We searched for the biaxial strain in the (001) plane that brought the volume per atom of CuPd (CsCl type) to 13.635 Å³, to within 0.007 Å³, using PBE calculations in VASP. Only a fixed set of settings was available for the simulations: -2.4, -1.2, 0, +1.2 and +2.4 %.

A first calculation at 0 % yielded 13.705 Å³.
With the current value too high, the search drew on a basic fact: stretching a crystal usually gives it more volume. Following it, the next run was made at -2.4 % and gave 13.640 Å³.
This result fell within the tolerance, so no further runs were needed. In all, the search took two runs.